**Finding the biaxial strain in the (11-20) plane that gives LiZnC12 (P6/mmm) the density we want**

The question here is simple: which biaxial strain in the (11-20) plane gives LiZnC12 (P6/mmm) a density of 1.934 g/cm³, to within 0.006 g/cm³? We answer it step by step with PBE calculations in the unnamed code. Runs are possible at -1.6, -0.8, 0, +0.8 and +1.6 %, and at no other settings in between or beyond these.

The first run, at 0 %, gives 1.907 g/cm³. With the value currently too low, we can use the fact that stretching a crystal usually lowers its density. This points us to -1.6 %, which gives 1.964 g/cm³. The last two runs define a straight line, which crosses the target near -0.76 %. The closest setting on offer is -0.8 %. It gives 1.935 g/cm³. This is within the tolerance, so the search ends here.